Calculations with PET-MAD-S 1.6 in UPET 0.3.1 are used to find the biaxial strain in the (001) plane at which the volume per atom of CaZn4Cu (Cmmm) matches 16.27 Å³, with a tolerance of 0.03 Å³. Runs were possible at -0.75, 0, +0.75 and +1.5 % only, and the discussion below is confined to these settings.

At 0 %, the initial calculation yields a value of 16.46 Å³.

At −0.75 %, the calculation gives 16.29 Å³. This setting was selected because the preceding value was too high and because stretching a crystal usually gives it more volume. The result agrees with the target of 16.27 Å³ to within the tolerance, so no further runs are required.